**A target longitudinal speed of sound among crystals that contain gallium**

The question: which of 13 crystals that contain gallium has a longitudinal speed of sound of 5.4 km/s, within 0.2 km/s? The longitudinal speed of sound is calculated with MACE-MPA-0+D3(BJ) in MACE, for one candidate at a time.

The known values of mean atomic mass for the candidates are as follows.

```
candidate             mean atomic mass (u)
GaIn3Cu4O8 (C2/m)                       50
ScAlGaN3 (P3m1)                         31
Al2GaInCu4O8 (P2/m)                     39
LiGa2AgSe4 (I-4)                        71
ScAlGa2N4 (P-42m)                       33
GaIn3As2P2 (Amm2)                       78
Y2Sc3GaN6 (Cm)                          39
CaAlGa3O7 (P1)                          32
Al3Ga3SbAs3P2 (P31m)                    58
Al5GaN6 (P3m1)                          24
Ga2SbAs (Pmc2_1)                        84
GdGaO3 (R3c)                            55
Ga2GeS (I-42d)                          61
```

Among crystals that contain gallium, a higher mean atomic mass mostly goes with a lower longitudinal speed of sound. We use this to choose the next candidate. Our first choice is ScAlGa2N4. The calculation gives 7.6 km/s. This is above the target. Next comes Al3Ga3SbAs3P2, whose mean atomic mass is higher: 58 u. It gives 5.5 km/s. This is the crystal we were looking for.